We want a crystal with a bulk modulus of 58.81 GPa, within 5.00 GPa, from a list of 12 crystals that contain aluminium. Method: PET-OMat-S, program: UPET, one candidate per run.

Each candidate's formation energy is known from previous calculations and listed below.

| candidate | formation energy (eV/atom) |
|---|---|
| Al3CoCuRu (Amm2) | -0.52 |
| HfAlCu (half-Heusler) | -0.26 |
| MgAlPt2 (P2_1) | -0.89 |
| AlGa3Sb2P2 (Cm) | -0.24 |
| AlIn2P3 (P3m1) | -0.34 |
| TiAlCu (I4mm) | -0.30 |
| TiNbAl2Ni4 (R-3m) | -0.53 |
| HfTiTaAl9 (Fmm2) | -0.36 |
| Al2Ga4As5P (Cm) | -0.40 |
| TaNbAl6 (C2/m) | -0.37 |
| AlSb2P3 (I-4m2) | 0.12 |
| ScAl2InN4 (R-3m) | -0.95 |

Earlier results for crystals that contain aluminium show that those with a higher formation energy mostly have a lower bulk modulus, which helps pick the next candidate. First candidate: Al3CoCuRu, with a bulk modulus of 159.35 GPa. The last result is above the target, so the search moves to a higher formation energy. AlSb2P3, with 0.12 eV/atom, gives 52.52 GPa. Too low, so we chose AlGa3Sb2P2, with a lower formation energy of -0.24 eV/atom. It gives 56.40 GPa. That matches 58.81 GPa within the tolerance, so this is our crystal.